Problem: for BAs (zinc blende), which biaxial strain in the (001) plane brings the minimum direct gap to 2.76 eV within 0.03 eV? Each trial is a PBEsol calculation in ABINIT 10.8.3. Runs are possible only at 0, +1, +2 and +3 %.

Run 1, at +1 %, gives 3.08 eV. This is too high, and one run cannot show which way to go, so a second run is made at 0 %. It gives 3.26 eV. Drawing a straight line through the last two points puts the target near +2.8 %. We run the nearest setting, +3 %, and get 2.76 eV. This is within the tolerance, and the search stops here, after three runs.

The runs are listed below in the order in which they were made.

| strain (%) | minimum direct gap (eV) |
|---|---|
| 1 | 3.08 |
| 0 | 3.26 |
| 3 | 2.76 |